A volume per atom of 19.992 Å³, with a tolerance of 0.400 Å³, is to be found among 8 crystals of space group Cmmm. Each candidate is calculated separately with PBEsol in Quantum ESPRESSO. The following table lists the mean atomic mass of the candidates, which is known beforehand.

\begin{tabular}{lr}
\hline
candidate & mean atomic mass (u) \\
\hline
HfSnSe4 & 102.18 \\
Ta3AlC4 & 77.23 \\
Ti2NbN3 & 38.44 \\
TaW3 & 183.12 \\
Al4Ni3Cu & 43.44 \\
Mg5ZnSe6 & 55.06 \\
NbWSe4 & 98.77 \\
ZrTi2Pb3O9 & 63.50 \\
\hline
\end{tabular}

Earlier results for crystals of space group Cmmm indicate that those with a higher mean atomic mass mostly have a larger volume per atom, and the choice was guided by this.

The search begins with HfSnSe4. Its volume per atom comes out as 26.266 Å³.

This is too high, so a crystal with a lower mean atomic mass is taken next: Mg5ZnSe6, with a mean atomic mass of 55.06 u. It gives 19.921 Å³.

The result lies within tolerance, so this is the crystal being searched for.